## Finding the biaxial strain in the (001) plane that gives WP2 (Cmc2_1) the wanted volume per atom

This entry tracks the search for the biaxial strain in the (001) plane that brings the volume per atom of WP2 (Cmc2_1) to 14.474 Å³, within 0.040 Å³, using PBEsol calculations in the unnamed code. We only have calculations at -2, -1, 0, +1 and +2 %, so those are the settings to choose from.

The search begins at +2 %, with a result of 14.848 Å³.

So far the result is too high. We know that stretching a crystal usually gives it more volume, so the search moves to 0 %. That run gives 14.475 Å³.

That counts as a match for the target, and the search ends here after two runs.